The question for Al3CuPt (P3m1) is at which biaxial strain in the (0001) plane its volume per atom reaches 16.3 Å³, within 0.1 Å³. We are answering it with PBE calculations in the unnamed plane-wave code. The available settings are -1, 0, +1 and +2 %, and nothing in between can be run.

We started at 0 % and got 15.8 Å³.

Our current value is too low, and stretching a crystal usually gives it more volume. That tells us which side to search, so the next setting was +2 %, giving 16.3 Å³. That is within the tolerance, so the search ends here after two runs.